At what share of In replaced by Al does the lattice parameter a of GaIn3O6 (R3) reach 5.06 Å, to within 0.03 Å? We answer this with calculations using PBE in VASP. Only the settings 0, 33.3, 66.7 and 100 % can be computed. Intermediate values are not available.

We begin at 100 % and obtain 4.87 Å.

With the first run made at a limit of the range and its value too low, settings on only one side are left for consideration. 33.3 % is selected next. The result is 5.26 Å.

Drawing a straight line through the two most recent results, we expect the target near 68 %. We therefore run at 66.7 %, the closest setting to hand, and obtain 5.07 Å.

We are within the tolerance, so the search is complete.